Question: which of 10 selenium-doped crystals has a substitution energy of 4.884 eV, within 0.200 eV? The substitution energy is calculated with PET-OMat-S in UPET, one candidate at a time. The candidates and their distance to the site's neighbours, taken from earlier calculations:

```
candidate,crystal structure,defect,mean distance to neighbours (Å)
SiC,wurtzite,"Se-doped, cell of 36 atoms",2.004
Pb3TeS2,P-3m1,"Se-doped, cell of 24 atoms",3.143
Li3ClO,Pm-3m,"Se-doped, cell of 40 atoms",2.681
Zn5TeS4,R3m,"Se-doped, cell of 30 atoms",2.481
Nb4As3P,C2,"Se-doped, cell of 32 atoms",2.619
GaP,I-4m2,"Se-doped, +2.4% biaxial strain in the (001) plane, cell of 32 atoms",2.579
La2Sb2TeS,P4/nmm,"Se-doped, cell of 24 atoms",3.076
GaInBAs3,P3m1,"Se-doped, cell of 24 atoms",2.814
BC2N,Pmm2,"Se-doped, cell of 32 atoms",1.905
IrSbS,Pmn2_1,"Se-doped, cell of 24 atoms",2.570
```

Earlier results for selenium-doped crystals show that those with a larger distance to the site's neighbours mostly have a lower substitution energy. This guides the choice of candidates.

Run 1: Se-doped GaP, substitution energy −0.067 eV.

Too low. Moving to a smaller distance to the site's neighbours, Se-doped SiC (2.004 Å) is calculated next and gives 5.002 eV.

Se-doped SiC gives 5.002 eV and so meets the target.